Selecting from crystals of three elements by maximum zone-centre phonon frequency without LO shift

The question is which of 12 crystals of three elements has a maximum zone-centre phonon frequency without LO shift of 928.7 cm⁻¹. A tolerance of 30.0 cm⁻¹ is allowed. Each candidate is calculated one at a time with PBE+D3(BJ) in VASP.

The following table shows the mean atomic mass for each candidate. These values are known in advance.

```
candidate	structure	mean atomic mass (u)
RbHO	P2_1/m	34.2
SrHBr	P4/nmm	56.2
MoTeS	R3m	85.2
Cd2PI	R3m	95.7
As2Te2Se	R3m	96.8
Al2SeS	P-6m2	41.2
LaBiO3	Pmm2	79.2
TaSbBr8	P2/m	94.2
NbTeSe	P-3m1	99.8
CdPbTe2	R3m	143.7
SiPCl	Ima2	31.5
ZrSnS4	P2/m	56.4
```

The choice rests on earlier results for crystals of three elements. There, a higher mean atomic mass mostly comes with a lower maximum zone-centre phonon frequency without LO shift.

1. The first candidate is LaBiO3. Its maximum zone-centre phonon frequency without LO shift comes out as 497.8 cm⁻¹.
2. The value falls short of the target. We pick a lower mean atomic mass. ZrSnS4 has 56.4 u and yields 329.6 cm⁻¹.
3. ZrSnS4 did not behave as expected. Its value moved away from the target. The mean atomic mass alone does not decide the result. We continue. We are below the target, and a crystal with a lower mean atomic mass comes next: RbHO, at 34.2 u. Its result is 3708.1 cm⁻¹.
4. The linear estimate from the last two results is a mean atomic mass of about 52.5 u. The closest remaining candidate is SrHBr, with 56.2 u. Its result is 917.1 cm⁻¹.

This matches the target of 928.7 cm⁻¹. The crystal sought is found after four runs.